**Finding the strain along [010] under uniaxial stress at which Si3Sn2C5 (Cm) reaches a target volume per atom**

At which strain along [010] under uniaxial stress does the volume per atom of Si3Sn2C5 (Cm) reach 12.57 Å³, within 0.02 Å³? Runs with PBE in VASP 6.6.1 answer this. Runs are restricted to -2.4, -1.2, 0, +1.2 and +2.4 %, and the search is confined to these settings.

At 0 %, the first calculation gives 12.61 Å³. It is known that stretching a crystal usually gives it more volume. Because the current value is too high, the next run used -2.4 % and obtained 12.41 Å³. The results at -2.4 % and 0 % bracket the target. A run at -1.2 % gives 12.51 Å³. The search ends without a match. The target of 12.57 Å³ lies between the results for -1.2 % and 0 %, which are adjacent settings, yet both miss the tolerance. Of the two, 0 % comes closest with 12.61 Å³. Linear interpolation puts the target near -0.5 %.